For TaNb2V2N5 (R3m), the aim is a mean nearest-neighbour distance of 2.113 Å, within 0.001 Å, and the pressure needed for it is sought through calculations with PET-OMAD-S in UPET 0.3.1. Runs could be performed at 0, 2, 4, 6 and 8 GPa and at no other settings.

A first calculation at 4 GPa gives 2.104 Å. The value so far was too low. Since pressure usually brings the atoms closer together, the next run moved to 2 GPa, which gave 2.109 Å.

A straight line through the last two runs reaches the target at about 0.4 GPa. The nearest available setting is 0 GPa, which gives 2.113 Å. The result falls within the tolerance, which concluded the search.